**Search for a specified lattice parameter c in crystals of space group Cc that contain nitrogen**

Which of 10 crystals of space group Cc that contain nitrogen has a lattice parameter c of 5.16 Å, within 0.03 Å? We answer this by calculating the lattice parameter c of one candidate after another with PET-OMat-S in UPET 0.3.1. The mean atomic mass, known beforehand for all candidates, is given in the table below.

| candidate | mean atomic mass (u) |
|---|---|
| HfSi2N4 | 42 |
| TiMoN2 | 43 |
| YAlGaN3 | 38 |
| AlIn2N3 | 50 |
| MgMnZnN3 | 31 |
| Ga3P2N | 48 |
| HfGe2N4 | 54 |
| WMoN2 | 77 |
| Hf3MoN2 | 110 |
| AlGa2N3 | 35 |

Among crystals of space group Cc that contain nitrogen, a higher mean atomic mass mostly goes with a larger lattice parameter c, according to earlier results. The search uses this trend.

The first candidate is Ga3P2N, with a calculated lattice parameter c of 6.29 Å. To lower the result, we select MgMnZnN3, with a lower mean atomic mass of 31 u. Its value is 5.15 Å. It is the crystal that was looked for, and the search ends here.